# Finding the thickness of a film with (100) faces that gives GaTlSe2 (I4/mcm) its target electron affinity

This part of the work searches over thickness of a film with (100) faces for GaTlSe2 (I4/mcm) until its electron affinity matches 4.474 eV to within 0.020 eV, using PBE calculations in GPAW. For the geometry, we relied on structures relaxed earlier with LDA. For now, the set of settings we can run is limited to 3.9, 7.8, 11.7 and 15.6 Å.

The first run, at 15.6 Å, gives 4.902 eV.

A value that is too high from the very end of the range narrows things down to one side. Our next run therefore used 11.7 Å, and it returned 4.867 eV.

Since the last step was in the right direction but too short, we pushed on to 3.9 Å, which gives 4.486 eV.

This meets the target of 4.474 eV within the tolerance, and the search is finished.

Below is the complete list of runs, kept in the order they were made.

```json
[
  {"thickness (Å)": 15.6, "electron affinity (eV)": 4.902},
  {"thickness (Å)": 11.7, "electron affinity (eV)": 4.867},
  {"thickness (Å)": 3.9, "electron affinity (eV)": 4.486}
]
```